The question here is which of 10 films that contain gallium has a band gap of 1.152 eV, within 0.080 eV. The band gap is calculated for one candidate at a time with PBE in GPAW. For each candidate, the mean nearest-neighbour distance is known from previous calculations. The values are as follows.

```
candidate	crystal structure	film	mean nearest-neighbour distance (Å)
GaSe(11-20)	NiAs type	5.7 Å	2.7115
Al3Ga(100)	P2_1/m	6.6 Å	2.8354
TaGa3(100)	I4/mmm	7.7 Å	2.7008
HfGa(11-20)	WC type	6.2 Å	2.8257
GaInSbAs(100)	Pmm2	10.9 Å	2.6290
AlGa2AsP2(11-20)	P3m1	3.9 Å	2.3455
Ga3SbAs2(11-20)	P3m1	6.3 Å	2.5219
Cs2GaAgCl6(11-20)	P-3m1	14.8 Å	2.6375
CaGa2(10-10)	P6_3/mmc	15.7 Å	2.8324
Al3Ga2SbAs4(11-20)	R3m	6.2 Å	2.4980
```

Earlier results for films that contain gallium indicate that a larger mean nearest-neighbour distance mostly goes with a smaller band gap, and the workflow uses this to choose among the candidates.

For GaSe(11-20), the first crystal calculated, the band gap is 0.000 eV. With the last result too low, Al3Ga2SbAs4(11-20) is chosen next for its smaller mean nearest-neighbour distance of 2.4980 Å. Its calculation gives 0.280 eV. This is too low, so the next candidate should have a smaller mean nearest-neighbour distance. The choice is AlGa2AsP2(11-20), whose mean nearest-neighbour distance is 2.3455 Å, and it gives 1.938 eV. After three runs, the workflow stops without a crystal that meets the target of 1.152 eV. The results and the search rule both point to a mean nearest-neighbour distance between 2.3455 Å and 2.4980 Å, but no candidate left untried lies there. Of the crystals computed, AlGa2AsP2(11-20) came nearest, with 1.938 eV.